ZrTi3O8 (C222): solving for the strain along [001] under uniaxial stress at a wanted mean nearest-neighbour distance

Question: at what strain along [001] under uniaxial stress does the mean nearest-neighbour distance of ZrTi3O8 (C222) reach 1.954 Å, within 0.001 Å? I answered this with PBE calculations in GPAW. There are no runs outside -2.4, -1.6, -0.8 and 0 %, so intermediate settings cannot be checked.

At 0 % the result is 1.957 Å. Current result: too high. Stretching a crystal usually moves its atoms apart, so the correction points one way, and -1.6 % is the next run. It gives 1.951 Å. From a linear estimate the target lies at about -0.80 %, so next is -0.8 %, the closest available. It gives 1.954 Å. The target was 1.954 Å, and this result is within the tolerance, which ends the search.